**Adjustment of strain along a shortest lattice vector under uniaxial stress to reach a specified electron affinity for GeSn3S8 (single layer)**

For GeSn3S8 (single layer), the strain along a shortest lattice vector under uniaxial stress yielding an electron affinity of 5.583 eV to within 0.010 eV is sought. PBEsol calculations with VASP are used for this purpose. No settings other than 0, +1, +2 and +3 % were available for the calculations.

The search is started at +3 %, where 5.642 eV is obtained.

The value from the first run at an extreme setting was found to be too high, which left settings on one side only. +2 % was taken next and gave 5.582 eV. The result falls within the tolerance, and the search was terminated at this point.